## Lattice parameter c of BaAlGeH (P3m1) tuned by pressure

Task: find the pressure at which the lattice parameter c of BaAlGeH (P3m1) reached 4.9891 Å, within 0.0200 Å. Calculations were run with PBE+D3(BJ) in VASP. We could run the calculations at 0, 2, 4 and 8 GPa, and at no other settings.

A first calculation at 0 GPa gave 5.1231 Å.

So far the result was too high. It is known that pressure usually shortens the lattice parameters. On that basis 2 GPa was chosen next. It gave 5.0026 Å.

The search ended here, since the result was inside the tolerance. Total: two runs.